The strain along [100] under uniaxial stress at which MnCoPt2 (Pmmm) reaches a target volume per atom

The task: find the strain along [100] under uniaxial stress at which MnCoPt2 (Pmmm) has a volume per atom of 12.992 Å³, to within 0.009 Å³. We compute with PET-OMat-S in UPET. Only -3.6, -2.4, -1.2 and 0 % are available as settings for the runs.

We start at 0 % and obtain 13.047 Å³. We know that stretching a crystal usually gives it more volume. With the current value too high, this points to −2.4 %, which yields 12.928 Å³.

The last two runs, joined by a straight line, reach the target near −1.1 %. The run at −1.2 %, the nearest setting, returns 12.991 Å³. With this run the target 12.992 Å³ is met within the tolerance. The search is complete after three runs.

The table lists every run described above, in the order in which we make them.

| strain (%) | volume per atom (Å³) |
|---|---|
| 0 | 13.047 |
| −2.4 | 12.928 |
| −1.2 | 12.991 |